Which of 12 crystals that contain cadmium reaches an elastic constant C33 of 94 GPa, within 2 GPa? We answer this with PET-MAD-S 1.6+D3(BJ) in UPET, calculating one candidate at a time.

Each candidate already has a volume per atom from earlier calculations. The table collects these values.

| candidate | structure | volume per atom (Å³) |
|---|---|---|
| CdHgPCl | R3m | 27.3 |
| Zn3CdS4 | P3m1 | 20.6 |
| CdCu2SiSe4 | I-42m | 22.0 |
| Cd6SeS5 | P3m1 | 25.5 |
| AlCd2AgSe4 | I-42m | 26.2 |
| AlCd2AgTe4 | I-42m | 32.3 |
| AlCd2AgS4 | I-42m | 22.8 |
| GaCd2CuS4 | I-42m | 21.5 |
| ZnCd2Cl6 | P-3m1 | 23.5 |
| Mg3CdSeS3 | P3m1 | 23.8 |
| CdPtCl6 | R-3m | 29.9 |
| Cd3Hg2Se2S3 | R3m | 26.6 |

This trend holds for crystals that contain cadmium in earlier results: as the volume per atom gets larger, the elastic constant C33 mostly gets lower. It guides which candidate comes next.

We start with AlCd2AgSe4, whose elastic constant C33 comes out as 63 GPa. Too low, so we choose AlCd2AgS4, whose volume per atom is smaller at 22.8 Å³. Its result is 73 GPa. To raise the value, the next candidate is Zn3CdS4, with a smaller volume per atom of 20.6 Å³. It gives 140 GPa. A straight line through the last two results puts the target at a volume per atom of about 22.1 Å³. Among the remaining candidates, CdCu2SiSe4 comes nearest (22.0 Å³), and it gives 79 GPa. The last two results, joined by a straight line, point to a volume per atom of about 21.7 Å³. Of the candidates left, GaCd2CuS4 lies closest with 21.5 Å³. It gives 95 GPa. The result falls within the tolerance of the target, so this crystal is the one sought, found after five runs.